**Step by step: setting the band gap of MoSe2 (P6_3/mmc) with the number of layers**

For MoSe2 (P6_3/mmc), we want to find the number of layers at which the band gap comes to 0.886 eV, within 0.030 eV. We answer this with calculations using vdW-DF-C09 in SIESTA 5.4.2. The settings available to us are limited to 1, 2, 3 and 5 layers, so the search has to stay within these values.

The search starts at 2 layers, where the result is 1.175 eV. We are too high so far. A single run does not show which way to go, so a second run at 3 layers is needed. It gives 0.983 eV. The last step went the right way but not far enough, so the next run is at 5 layers, further on. It gives 0.885 eV. Because this is within the tolerance, the search is finished after three runs.

Here is a summary of each run in this example, in the same order as they were carried out.

| layers | band gap (eV) |
|---|---|
| 2 | 1.175 |
| 3 | 0.983 |
| 5 | 0.885 |